### Finding the biaxial strain in the (001) plane that gives PbTe (rock salt) a chosen density

PET-OMat-S calculations in UPET are used to find the biaxial strain in the (001) plane at which the density of PbTe (rock salt) equals 7.70 g/cm³ to within 0.01 g/cm³. Runs are available at 0, +0.5, +1 and +1.5 % and at no other settings.

At 0 %, the starting point, the calculation yields 7.83 g/cm³. The value obtained so far is too high. Since stretching a crystal usually lowers its density, the next run uses +0.5 %, which gives 7.76 g/cm³. The linear estimate from the last two runs is about +0.93 %. The nearest setting we can use is +1 %, and it gives 7.70 g/cm³. With this result inside the tolerance, we stop after three runs.